The target is a density of 4.39 g/cm³ for B4AsN3 (Pmm2), with a tolerance of 0.01 g/cm³. We vary the biaxial strain in the (100) plane and compute each setting with GFN1-xTB in tblite. We restrict the calculations to the settings -0.5, 0, +0.5 and +1 %, since the setup admits no others.

We begin with a run at 0 %. It gives 4.35 g/cm³.

The current value is too low. Since stretching a crystal usually lowers its density, the search moves to -0.5 %, which gives 4.39 g/cm³.

With this result inside the tolerance around the target of 4.39 g/cm³, the search concludes after two runs.